Here the goal is an electron affinity of 1.128 eV for CaSO4 (Cmcm), to within 0.007 eV, by adjusting the thickness of a film with (001) faces. I did the calculations with HSE06 in Quantum ESPRESSO. Before these calculations, the geometries had already been relaxed with r2SCAN. I can only run the calculations at 3.5, 7, 10.5 and 14 Å, so the answer has to come from one of those settings.

My first run was at 3.5 Å, which gives 1.599 eV. With the first run placed at one end of the range of settings and its result too high, all remaining candidates lie on a single side. Among them, 7 Å comes next, and it gives 1.228 eV. The last step helped but wasn't enough, so I went further to 14 Å, which comes out at 1.126 eV. That is within the tolerance, so I stopped there.